## Determination of the pressure at which TaMoC2 (R-3m) attains a target mean nearest-neighbour distance

It was to be determined at which pressure the mean nearest-neighbour distance of TaMoC2 (R-3m) comes to 2.196 Å within 0.001 Å. Calculations were performed with UPET 0.3.1 at the PET-MAD-S 1.6 level. Calculations can be performed only at the following settings: 0, 3, 6 and 9 GPa.

The first run, at 0 GPa, gave 2.205 Å. A value that is too high has been obtained up to this point. Since pressure usually brings the atoms closer together, the setting 3 GPa is selected next, and the result is 2.197 Å. The target of 2.196 Å is thus met within the tolerance, and the search is ended after two runs.